Screening films that contain gallium for a target ionisation energy

Which of 12 films that contain gallium has an ionisation energy of 4.889 eV, within 0.030 eV? The ionisation energy is calculated with PBEsol in VASP 6.6.1, one candidate at a time.

The table lists the band gap of each candidate, as obtained in earlier calculations.

```
candidate           crystal structure    film  band gap (eV)
GaIn4AsP4(010)                     Cm   4.1 Å           1.65
Al2GaN3(010)                     Imm2   9.4 Å           2.22
Sr3GaN3(0001)                  P6_3/m   5.4 Å           0.83
GaAlN2(100)                    Pmn2_1   4.7 Å           1.65
GaIn4As4P(010)                   Imm2   8.4 Å           0.76
Ga2S3(010)                         Cc   6.4 Å           2.05
Al2GaAs3(100)                   I-4m2  10.1 Å           0.68
AlGa4As3P2(11-20)                 R3m   3.9 Å           1.68
AlGa2AsP2(010)                   Imm2   7.8 Å           1.04
GaInAs2(100)                   Pmn2_1  16.5 Å           0.66
Ga2InN3(110)                   Cmc2_1   9.9 Å           1.04
Al2GaIn2As5(11-20)                R3m   4.1 Å           1.65
```

Among films that contain gallium, those with a larger band gap have mostly had a higher ionisation energy in earlier results, and the choice of candidates follows this.

The search starts with Al2GaIn2As5(11-20), whose ionisation energy comes out as 5.367 eV. This is too high, so a crystal with a smaller band gap comes next: Ga2InN3(110), with 1.04 eV. It gives 5.511 eV. The result for Ga2InN3(110) moved away from the target, against the rule of thumb, so band gap is not all that counts. The search goes on. Since the value is too high, the search moves to a smaller band gap: GaInAs2(100) (0.66 eV), giving 4.888 eV. The value falls inside the tolerance, so the search stops with this crystal.